# Which of the point defects in crystals that contain molybdenum has the required defect formation energy

Among 11 point defects in crystals that contain molybdenum, which has a defect formation energy of 1.1 eV, within 0.2 eV? We calculate the defect formation energy for one candidate after another with PBEsol in VASP.

From earlier calculations, the candidates have the following maximum shift of a host atom:

| candidate | crystal structure | defect | max. shift of a host atom (Å) |
|---|---|---|---|
| W2MoSi6 | Fmmm | Si-on-W antisite, cell of 27 atoms | 0.18 |
| W2MoSe2S4 | – | S vacancy (site 2 of 4), sheet, cell of 26 atoms | 0.08 |
| KAgMo2C2 | P-6m2 | Ag-on-C antisite, cell of 24 atoms | 0.40 |
| TiNbMoSi6 | P2 | Ti-on-Nb antisite, cell of 36 atoms | 0.03 |
| TaWMoN3 | R3 | Mo-on-Ta antisite, cell of 24 atoms | 0.04 |
| WMoSiC | P3m1 | W vacancy, cell of 35 atoms | 0.17 |
| MoP | WC type | P interstitial, cell of 37 atoms | 0.32 |
| TiMo3CN3 | P3m1 | Mo vacancy (site 2 of 3), cell of 31 atoms | 0.27 |
| TaMo3N4 | P-6m2 | Mo vacancy (site 2 of 2), cell of 31 atoms | 0.10 |
| Cd2MoSiO7 | Cm | O vacancy (site 4 of 5), cell of 32 atoms | 0.22 |
| WMoSi4 | Cmme | W vacancy, cell of 35 atoms | 0.08 |

The choice is guided by a trend seen in earlier results for point defects in crystals that contain molybdenum: a larger maximum shift of a host atom mostly comes with a higher defect formation energy.

Start with the Ag-on-C antisite in KAgMo2C2. The result is 2.7 eV. The value exceeds the target, so the choice moves to a smaller maximum shift of a host atom. The P interstitial in MoP (0.32 Å) gives 6.4 eV. The P interstitial in MoP does not follow the expected trend, and its result lies further from the target. Factors other than the maximum shift of a host atom play a part. We continue. Since the result is too high, the Ti-on-Nb antisite in TiNbMoSi6 comes next. Its maximum shift of a host atom of 0.03 Å is smaller. The calculation gives -0.1 eV. The result is below target, so a larger maximum shift of a host atom is called for. The Mo vacancy in TaMo3N4 has 0.10 Å and comes out at 1.0 eV. Since this agrees with the target 1.1 eV, the crystal sought has been found.